**Adjusting the biaxial strain in the (100) plane to set the volume per atom of ZnCdMo2O8 (P2)**

We sought the biaxial strain in the (100) plane at which the volume per atom of ZnCdMo2O8 (P2) reaches 11.528 Å³, within 0.010 Å³, using PBEsol calculations in Quantum ESPRESSO 7.5. Runs can be carried out only at -0.8, 0, +0.8 and +1.6 %, with no intermediate settings.

The first run, at 0 %, gives 11.617 Å³. So far the value is too high. It is known that stretching a crystal usually gives it more volume, and the search therefore continues with -0.8 %, for which we obtain 11.527 Å³. This value is within the tolerance, so the search ends after two runs.